A search over the biaxial strain in the (111) plane for a wanted volume per atom of AlSb (zinc blende)

We look for the biaxial strain in the (111) plane that brings the volume per atom of AlSb (zinc blende) to 31.10 Å³ within 0.09 Å³, calculating with MACE-MPA-0 in MACE 0.3.16. Calculations are available only at the following settings: 0, +1.5, +3 and +4.5 %.

We begin at 0 %, which yields 29.91 Å³. The value so far is too low. Since stretching a crystal usually gives it more volume, the next run moves to +1.5 %, which gives 30.53 Å³. The last two runs, joined by a straight line, point to roughly +2.9 %. The closest setting that can be used is +3 %, and it yields 31.16 Å³. With this the target of 31.10 Å³ is met within the tolerance, and the search is complete.